Thickness of a film with (010) faces and the electron affinity of NbAlO4 (Pnc2)

The task is to find the thickness of a film with (010) faces that brings the electron affinity of NbAlO4 (Pnc2) to 4.713 eV. A deviation of up to 0.030 eV is accepted. We use PBEsol in the unnamed plane-wave code. We can compute results at 4.6, 6.9, 9.2 and 11.5 Å, and at no other setting.

First, a run at 4.6 Å. It gives 4.843 eV. The search started from an extreme setting. That run gave a value that was too high. All remaining settings therefore lie on one side. The next choice was 9.2 Å, which gave 4.454 eV.

The target falls between the values at 4.6 Å and 9.2 Å. A run at 6.9 Å, in between, gives 4.732 eV. This matches the target within the tolerance, so the search ends after three runs.